**Finding the right minimum direct gap among crystals that contain sulfur**

The aim here is to find, among 11 crystals that contain sulfur, one with a minimum direct gap of 3.17 eV to within 0.10 eV. Each candidate is calculated in turn using r2SCANh in VASP. The crystal structures had been relaxed beforehand with r2SCAN. We already know the mean atomic mass of each candidate, collected in the table below.

```
candidate          mean atomic mass (u)
MgHg3S4 (Pm)                         94
Mg2ZnCdS4 (Cm)                       44
CuInS2 (P-4m2)                       61
In2SeS2 (Imm2)                       75
Hg2SeS (P3m1)                       128
MgCdS2 (P-4m2)                       50
Nb2Pd3S8 (Pbam)                      59
YTlS2 (R-3m)                         89
YCuS2 (P-4m2)                        54
Zn2Cd2TeS3 (P3m1)                    72
Ge2PbS3 (Immm)                       75
```

Looking at earlier results for crystals that contain sulfur, a higher mean atomic mass usually comes with a smaller minimum direct gap. The search makes use of this.

Starting with YCuS2, the calculation gives 2.71 eV. Too low, so a lower mean atomic mass is called for. The next choice is Mg2ZnCdS4, at 44 u, and it yields 3.28 eV. A linear estimate through the two most recent results gives a mean atomic mass of about 46 u. Of the candidates still available, MgCdS2 lies nearest at 50 u, and its result is 3.23 eV. That makes it the crystal the search was after, and it ends after three runs.